Calculations with r2SCAN in GPAW are used to determine the strain along [0001] under uniaxial stress at which GaN (wurtzite) reaches a density of 5.992 g/cm³, allowing a deviation of 0.006 g/cm³. Calculations are available only at -3.6, -2.4, -1.2 and 0 %, so the answer can be given only in terms of these settings.

The search begins at 0 %, where the calculation yields 5.951 g/cm³.

The value obtained so far is too low, and since stretching a crystal usually lowers its density, the next run was placed at -1.2 %, which gave 5.991 g/cm³.

Since this agrees with the target of 5.992 g/cm³ within the tolerance, no further runs are needed.